The aim is to find, among 13 crystals of space group Cm, a crystal with a Young's modulus of 17.5 GPa within 3.0 GPa. Candidates are calculated one after another with MACE-MPA-0+D3(BJ) in MACE 0.3.16. Below, the mean nearest-neighbour distance of each candidate is given as found in earlier calculations.

\begin{tabular}{lr}
\hline
candidate & mean nearest-neighbour distance (Å) \\
\hline
Ga5In3TeSe7 & 2.52 \\
Hg5Te3Se2 & 2.73 \\
Ga3Te2Se & 2.51 \\
La4C4SO3 & 2.02 \\
Ga6Sb3As2P & 2.48 \\
In6SbAs2P3 & 2.59 \\
AlGa3O6 & 1.86 \\
Mo3Te2S4 & 2.48 \\
Cd4HgS5 & 2.54 \\
Al3In3Sb3As2P & 2.55 \\
Al2In3As5 & 2.53 \\
AlGa3In2Sb2As4 & 2.52 \\
Bi4I3Br & 3.06 \\
\hline
\end{tabular}

Earlier results for crystals of space group Cm show that those with a larger mean nearest-neighbour distance mostly have a lower Young's modulus. This guides the choice of candidates. The first candidate is Al3In3Sb3As2P, and its Young's modulus comes out as 60.5 GPa. This is too high, so a crystal with a larger mean nearest-neighbour distance is tried next: Hg5Te3Se2, whose mean nearest-neighbour distance is 2.73 Å. It gives 32.6 GPa. The result lies above the target. The next candidate therefore has a larger mean nearest-neighbour distance: Bi4I3Br, at 3.06 Å, which gives 18.1 GPa. This crystal meets the target within the tolerance, which ends the search after three runs.